### Which value of the biaxial strain in the (010) plane brings HfPtSi2 (Pmc2_1) to the wanted density

The question was what biaxial strain in the (010) plane brings the density of HfPtSi2 (Pmc2_1) to 10.90 g/cm³, give or take 0.02 g/cm³. I searched for the answer with PET-OMat-S in UPET 0.3.1. Of all the settings, only -3.6, -2.4, -1.2 and 0 % are open to me for runs.

I began with 0 %, which gave 10.74 g/cm³.

The last result was too low, and since stretching a crystal usually lowers its density, -1.2 % was the sensible next setting. That run gave 10.89 g/cm³. This meets the target of 10.90 g/cm³ within the tolerance, and I ended the search after two runs.